**Searching films that contain tellurium for a target minimum direct gap**

Among 14 films that contain tellurium, the aim is to find a crystal with a minimum direct gap of 1.463 eV, within 0.070 eV. The calculations use PBEsol in VASP and treat one candidate at a time.

The following table lists the mean nearest-neighbour distance of each candidate, taken from earlier calculations.

```
candidate          crystal structure                    film  mean nearest-neighbour distance (Å)
Cd2Hg3Te4Se(100)                Imm2                   9.1 Å                                 2.71
Ge2TeSe(11-20)                   R3m                   6.1 Å                                 2.57
Pb5Te3Se2(010)                  C2/m                  12.6 Å                                 2.96
HfTeO(11-20)                    P3m1                   3.5 Å                                 2.20
Mg3TeSeS(100)                   Imm2                  10.7 Å                                 2.52
ScAlTeC(11-20)                   R3m                   7.6 Å                                 2.11
GaIn3Te4(100)                  I-42m                   4.1 Å                                 2.87
Pb2TeS(010)                     C2/m                  11.0 Å                                 2.89
Zr3Sn3Te2S10(110)                  –  8 Å, Te at the surface                                 2.48
Zn5TeSeS3(100)                  Imm2                   7.9 Å                                 2.33
Te8Se(100)                        C2                  14.8 Å                                 2.79
Zn2HgTe3(11-20)                 P3m1                   8.8 Å                                 2.62
Mg4TeSeS2(11-20)                P3m1                   4.2 Å                                 2.43
CdSiTeC(11-20)                   R3m                   3.9 Å                                 2.04
```

Since earlier results for films that contain tellurium show that those with a larger mean nearest-neighbour distance mostly have a smaller minimum direct gap, the mean nearest-neighbour distance of each candidate offered a guide to where its minimum direct gap would lie. The search starts with Zn2HgTe3(11-20), which gives a minimum direct gap of 1.262 eV. The result lies below the target. The next candidate therefore has a smaller mean nearest-neighbour distance: Ge2TeSe(11-20), at 2.57 Å, which gives 0.730 eV. The result for Ge2TeSe(11-20) moved away from the target, against the rule of thumb, so the mean nearest-neighbour distance is not all that counts. The search continues. With the value too low, a candidate with a smaller mean nearest-neighbour distance follows. Zn5TeSeS3(100), whose mean nearest-neighbour distance is 2.33 Å, gives 1.497 eV. With this, the search has found the crystal it was looking for after three runs.